### Biaxial strain in the (0001) plane as a handle on the density of NbSi2 (P6_422)

We look for the biaxial strain in the (0001) plane that gives NbSi2 (P6_422) a density of 5.87 g/cm³, within 0.02 g/cm³, using PBEsol calculations in VASP. For this exercise, the available settings are limited to -3.6, -2.4, -1.2 and 0 %.

We start at 0 % and obtain 5.74 g/cm³.

So far the result is too low, and it is known that stretching a crystal usually lowers its density. The search therefore continues with -1.2 % and obtains 5.86 g/cm³.

Since this is within the tolerance, no further runs are needed. In total the search took two runs.